Goal: a mean nearest-neighbour distance of 2.441 Å ± 0.001 Å for GaInS2 (P-6m2), by varying the biaxial strain in the (0001) plane. Calculations: PBE+D3(BJ), VASP 6.6.1. Only the settings -1, 0, +1 and +2 % are available for runs.

A first run at -1 % yields 2.432 Å.

The current value is too low. As stretching a crystal usually moves its atoms apart, +1 % is the setting to try next. It gives 2.450 Å.

Drawing a straight line through the last two results gives roughly 0.0 %. The closest setting, 0 %, yields 2.441 Å.

This is within the tolerance of the target, so the search ends.